# The pressure at which Si (diamond) reaches a given density

The task here is to find the pressure at which the density of Si (diamond) comes to 2.420 g/cm³, within 0.009 g/cm³. We answer it by calculation with PET-OMAD-S in UPET. For this question the available settings are 0, 2, 4, 6 and 8 GPa, and the answer must be drawn from among them.

A first calculation at 2 GPa yields 2.377 g/cm³. It helps here to recall that pressure raises the density. The value obtained so far is too low, so the next run uses 6 GPa, on the side this indicates, and yields 2.469 g/cm³.

A straight line through the last two runs reaches the target at about 3.9 GPa. The nearest setting available is 4 GPa, which gives 2.424 g/cm³. The target of 2.420 g/cm³ is thus met within the tolerance, and the search ends.